# The volume per atom of GaNi (CsCl type) as a function of biaxial strain in the (110) plane

We searched for the biaxial strain in the (110) plane that brought the volume per atom of GaNi (CsCl type) to 11.471 Å³, to within 0.020 Å³, using PBEsol calculations in VASP. Only a fixed set of settings was available for the simulations: -3, -2, -1 and 0 %.

The search began at 0 %, which gave 11.858 Å³. With the current value too high, the search drew on a basic fact: stretching a crystal usually gives it more volume. Following it, the next run was made at -2 % and gave 11.602 Å³. A linear estimate from the last two runs put the target near -3.0 %, so the run was made at -3 %, the closest setting available. It gave 11.474 Å³. This result fell within the tolerance, so no further runs were needed. In all, the search took three runs.

The table that follows records all the runs in the order they took place.

| strain (%) | volume per atom (Å³) |
|---|---|
| 0 | 11.858 |
| -2 | 11.602 |
| -3 | 11.474 |